Task: among 13 crystals that contain oxygen, find one with a density of 5.57 g/cm³, within 0.10 g/cm³. Each candidate is calculated separately with WC in SIESTA. Known in advance is the mean atomic mass of each candidate, as listed here:

| candidate | structure | mean atomic mass (u) |
|---|---|---|
| HfTiO4 | Pmc2_1 | 48 |
| Hf2GeSnO8 | Cmm2 | 56 |
| ZrTiPb2O6 | P4/mmm | 65 |
| BaSrTi2O6 | Amm2 | 42 |
| GeSnO4 | P2/c | 43 |
| Sr2HfPbO6 | I4/m | 66 |
| TaPO5 | C2/c | 42 |
| KMgZn3AsO3 | Amm2 | 42 |
| Ba2ZrHfO6 | Fm-3m | 64 |
| K2BaGeO4 | I-4 | 44 |
| MgZn3O4 | Amm2 | 36 |
| TiWO4 | Pmma | 49 |
| BaCu2O2 | I4_1/amd | 59 |

In earlier results for crystals that contain oxygen, crystals with a higher mean atomic mass mostly show a higher density. That is the rule used here to select candidates.

We start with Sr2HfPbO6. Its density comes out as 7.71 g/cm³. That is too high, so the next candidate should have a lower mean atomic mass: TiWO4, with 49 u. It gives 7.22 g/cm³. Since the result is too high, we pick a crystal with a lower mean atomic mass, namely MgZn3O4 (36 u), and get 4.78 g/cm³. With the value below the target, BaSrTi2O6 is chosen for its higher mean atomic mass of 42 u. It yields 5.62 g/cm³. That is within the tolerance, so this crystal is the answer, found after four runs.